Task: find the pressure at which the change in volume per atom of La2H2C (I-4m2) reaches −21.5 %, within 0.8 %. Calculations with PBEsol in Quantum ESPRESSO 7.5 answer this. The answer must come from runs at 2, 4, 6 and 8 GPa, since these are the only settings that can be computed.

Starting at 6 GPa gives −16.2 %. The result exceeds the target. A second run at 4 GPa, to find the direction, gives −11.0 %.

A linear estimate from the last two runs puts the target at about 8.0 GPa. The run at 8 GPa, the closest setting, gives −21.1 %. This is close enough to −21.5 %. The search is complete.

The table below lists all runs described above, in the order in which they were made.

```
pressure (GPa)  change in volume (%)
6                              −16.2
4                              −11.0
8                              −21.1
```